Which of the crystals that contain titanium comes closest to the target mean nearest-neighbour distance

Using MACE-MPA-0 in MACE, we searched among 14 crystals that contain titanium for one whose mean nearest-neighbour distance is 2.0163 Å, allowing a deviation of 0.0300 Å, and calculated the candidates one by one.

We started from the known mean atomic mass of all candidates, given in the table below.

\begin{tabular}{lr}
\hline
candidate & mean atomic mass (u) \\
\hline
TiFeH2 (Cmmm) & 26.43 \\
Ti2Pb3O7 (I4/mmm) & 69.11 \\
TiIrRu2O8 (P2/m) & 47.52 \\
TiSnPb2O6 (P4/mmm) & 67.70 \\
Ti4SiGe (P-6m2) & 48.70 \\
TiGe3O8 (Cmmm) & 32.81 \\
TiNbAl2 (Pmmm) & 48.68 \\
TiCuS2 (R-3m) & 43.88 \\
TiIrO3 (R3c) & 57.62 \\
TiRuO4 (Cmmm) & 35.49 \\
HfTiV2Si4 (Pm) & 55.07 \\
ZrTi3O8 (Immm) & 30.23 \\
TiRuSi4 (R-3m) & 43.55 \\
Ti2SiGe (P2\_1/c) & 49.11 \\
\hline
\end{tabular}

Earlier results for crystals that contain titanium show that those with a higher mean atomic mass mostly also have a larger mean nearest-neighbour distance, and this was used to guide the choice of candidates.

We began with Ti4SiGe and obtained a mean nearest-neighbour distance of 2.6145 Å.

The result was too high. We therefore chose a candidate with a lower mean atomic mass, TiFeH2 with 26.43 u, and obtained 1.8432 Å.

Drawing a straight line through the two most recent results points to a mean atomic mass of roughly 31.43 u. Among the candidates left, ZrTi3O8 lies closest, at 30.23 u, and its calculation returned 1.9776 Å.

The last two results, joined by a straight line, suggest a mean atomic mass of about 31.32 u. The nearest remaining candidate is TiGe3O8 (32.81 u), for which we found 1.9108 Å.

Contrary to the trend we had relied on, TiGe3O8 moved the result away from the target, which tells us that more than the mean atomic mass is at work. We went on with the search. Since the value lay below the target, the next candidate was TiRuO4, which has a higher mean atomic mass of 35.49 u, and its calculation returned 1.9870 Å.

That matches the target of 2.0163 Å, and the search was complete.